Using GPAW 26.7.0 with HSE06@PBE, we calculate the minimum direct gap of 11 crystals of space group P2_1/m that contain oxygen one at a time, until one reaches 3.30 eV within 0.20 eV. Prior to these calculations, each structure was relaxed using r2SCAN.

The candidates and their known mean atomic masses are as follows.

| candidate | mean atomic mass (u) |
|---|---|
| Ag2CO3 | 45.96 |
| PbTeO3 | 76.56 |
| NaHO | 13.33 |
| SrSO3 | 33.54 |
| BaTeO3 | 62.59 |
| K2HBrO | 35.02 |
| CdSnO2 | 65.78 |
| LaLuO3 | 72.38 |
| MgSnO2 | 43.75 |
| KClO3 | 24.51 |
| Na2H3CO4F | 13.09 |

Among crystals of space group P2_1/m that contain oxygen, a higher mean atomic mass has mostly gone with a smaller minimum direct gap in earlier results, and the search uses this as a guide.

The first candidate is LaLuO3, with a minimum direct gap of 6.00 eV. Above target, so we choose a higher mean atomic mass. PbTeO3 (76.56 u) gives 3.47 eV. Here the search ends, since this is the crystal that was looked for.